Which of 9 crystals that contain nitrogen has a mean nearest-neighbour distance of 1.933 Å, within 0.020 Å? The mean nearest-neighbour distance is calculated for one candidate at a time with optB88-vdW in SIESTA 5.4.2. The search is guided by the mean atomic mass, which is known for each candidate and listed here.

```
candidate  structure  mean atomic mass (u)
Zr2SeN        P4/mmm                    69
Si3Ge3N8          Pm                    30
Li2PbAsN      P4/mmm                    62
Zr3HfAlN3      P-6m2                    65
InBN2          P-6m2                    38
VN          wurtzite                    32
MoN           I4/mmm                    55
Y2CN2O2        P-3m1                    36
In3P2N          P3m1                    70
```

Earlier results for crystals that contain nitrogen show that those with a higher mean atomic mass mostly have a larger mean nearest-neighbour distance. The next candidate is chosen with this in mind. The first calculation is for Si3Ge3N8. Its mean nearest-neighbour distance comes out as 1.792 Å. The last result falls short of the target, so Y2CN2O2 is calculated next, with a higher mean atomic mass of 36 u. It gives 1.816 Å. The last two results, joined by a straight line, meet the target at a mean atomic mass of about 65 u. Of the remaining crystals, Zr3HfAlN3 (65 u) is closest. It gives 2.360 Å. By a straight line through the two latest results, the target lies near a mean atomic mass of 42 u. So next is InBN2, at 38 u: 1.921 Å. This crystal is the one that was looked for, so the search ends here.